Which of these 11 crystals of space group P3m1 has a mean nearest-neighbour distance of 2.6981 Å, within 0.0200 Å? To find out, I calculate the mean nearest-neighbour distance for one candidate at a time with PET-OMAD-S in UPET 0.3.1.

Below, each candidate is listed with its mean atomic mass, which was known beforehand.

```
candidate   mean atomic mass (u)
MgGeN2                        31
AlGaPN                        35
GaAlN2                        31
Al2Pt4P3I3                   109
Al5BPN5                       21
InCuAu2Sn                    138
KAgB2H8                       15
AlSbAsN                       59
Mg3ZnO4                       25
TaC                           96
Ga5InAs5P                     72
```

Earlier results for crystals of space group P3m1 show that those with a higher mean atomic mass mostly have a larger mean nearest-neighbour distance, so I used that to guide the choice. I started with AlGaPN, which gave 2.0353 Å. The result lies below the target. The next candidate was Al2Pt4P3I3, with a higher mean atomic mass of 109 u, and it gave 2.4654 Å. Too low, so the search moved to a higher mean atomic mass. The next candidate, InCuAu2Sn with 138 u, gave 2.6994 Å. That matches the target of 2.6981 Å within the tolerance, so this is the crystal I was looking for. It took three runs to find it.